**Which biaxial strain in the (001) plane gives W3MoO12 (Pmm2) the density we want?**

The task is to find the biaxial strain in the (001) plane at which W3MoO12 (Pmm2) has a density of 6.14 g/cm³, within 0.01 g/cm³. I use r2SCAN in the unnamed code for the calculations. For this exercise, runs are possible at -1.6, -0.8, 0, +0.8 and +1.6 % only.

I start at 0 % and get 6.23 g/cm³.
The value so far is too high. Since stretching a crystal usually lowers its density, I know which side to search on, and I try +0.8 % next. It gives 6.18 g/cm³.
The linear estimate from the last two runs is about +1.44 %. I use +1.6 %, the nearest available setting, which gives 6.12 g/cm³.
Neither +0.8 % nor +1.6 % gives a result within the tolerance, although they are neighbours and 6.14 g/cm³ lies between their results. There is no setting in between to try. The closest is +1.6 %, at 6.12 g/cm³, and a straight line between the two results suggests about +1.33 %.